## Tuning of ScAgO2 (P6_3/mmc) toward a target effective hole mass by means of the biaxial strain in the (0001) plane

Calculations with r2SCAN, performed in VASP 6.6.1, are used to find the biaxial strain in the (0001) plane that brings the effective hole mass of ScAgO2 (P6_3/mmc) to 1.703 mₑ within 0.020 mₑ. Runs can be carried out at -1, -0.5, 0, +0.5 and +1 % and at no other settings.

The first calculation, at 0 %, gives 1.598 mₑ. As the value is too low and one run gives no indication of the direction to take, the calculation is repeated at -1 %, yielding 1.413 mₑ.

Assuming a linear dependence between the last two points, the target would be reached at about +0.57 %. At +0.5 %, the nearest setting available, 1.704 mₑ is obtained. This is within the tolerance of the target, 1.703 mₑ, and the search was ended after three runs.